This work finds, by SCAN+rVV10 calculations with VASP 6.6.1, the biaxial strain in the (0001) plane for which the band gap of Zr3SeS5 (R3) equals 1.210 eV to within 0.005 eV. Prior to these calculations, the geometries were relaxed using HSE06+D3. Runs are available at -1, -0.5, 0, +0.5 and +1 % and at no intermediate values.

Starting from 0 %, the result is 1.198 eV. The value falls short of the target. Since a single run gives no direction, we try +1 % next, obtaining 1.238 eV. From a straight line through the two latest results, the target lies near +0.30 %. We use +0.5 %, the closest setting, and obtain 1.211 eV. Since this matches the target of 1.210 eV within the tolerance, no further runs are needed.

For reference, each run is given below in chronological order.

```
strain (%)	band gap (eV)
0	1.198
1	1.238
0.5	1.211
```